# Finding the pressure that gives Al2GaB3N6 (P3m1) a chosen lattice parameter c

Task: find the pressure that brings the lattice parameter c of Al2GaB3N6 (P3m1) to 14.5032 Å. The result may deviate by 0.0100 Å. We compute with rev-vdW-DF2 in VASP 6.6.1. We can run the calculation at 0, 2, 4 and 6 GPa, and at no other setting.

We start at 0 GPa. The result is 14.5831 Å. The value so far is too high. We know that pressure usually shortens the lattice parameters. The next setting is therefore 2 GPa. It gives 14.4970 Å. This matches the target of 14.5032 Å within the tolerance. The search ends after two runs. An interpolation between the runs puts exactly 14.5032 Å at about 1.86 GPa.